Searching oxygen-doped crystals for a chosen substitution energy

Which of 11 oxygen-doped crystals has a substitution energy of −1.427 eV, within 0.100 eV? We calculate the substitution energy with PBE in Quantum ESPRESSO 7.5, one candidate at a time.

Earlier calculations give the change in volume per atom for every candidate, as shown in the following table.

```
candidate  crystal structure                                                             defect  change in volume (%)
Sc2InN3                P-3m1                                          O-doped, cell of 24 atoms                 −0.03
MoN                  WC type                                          O-doped, cell of 36 atoms                  1.05
Sr2BrN                  R-3m                                          O-doped, cell of 28 atoms                 −1.06
YScGaN3                 P3m1  O-doped, −3% biaxial strain in the (0001) plane, cell of 24 atoms                  0.58
YScAlN3                 P3m1                                          O-doped, cell of 24 atoms                 −0.42
Zr3Sn3N8                R-3m                                          O-doped, cell of 28 atoms                  0.80
TaC                rock salt                                          O-doped, cell of 32 atoms                  0.47
ZrC                rock salt                                          O-doped, cell of 32 atoms                 −0.33
HfC                rock salt                                          O-doped, cell of 32 atoms                 −0.25
Zr2AlN              P6_3/mmc                                          O-doped, cell of 32 atoms                 −0.19
Ti4C3N                  R-3m                                          O-doped, cell of 32 atoms                  0.32
```

In earlier results for oxygen-doped crystals, the change in volume per atom and the substitution energy mostly rise together, so a larger change in volume per atom points to a higher substitution energy. This guides the choice.

We begin with O-doped HfC. Its substitution energy comes out as −4.129 eV.

The value falls short of the target, so we go to a larger change in volume per atom. For O-doped MoN (change in volume per atom 1.05 %), the result is −0.463 eV.

From a linear estimate, a change in volume per atom of about 0.71 % should hit the target. Of the remaining crystals, O-doped Zr3Sn3N8 is closest at 0.80 %, and its result is −1.982 eV.

After three runs, the search ends without a match. From the results so far and the rule that guided the search, the crystal we are looking for should have a change in volume per atom between 0.80 % and 1.05 %. However, none of the untried candidates falls in that range. The closest result was that of O-doped Zr3Sn3N8, at −1.982 eV.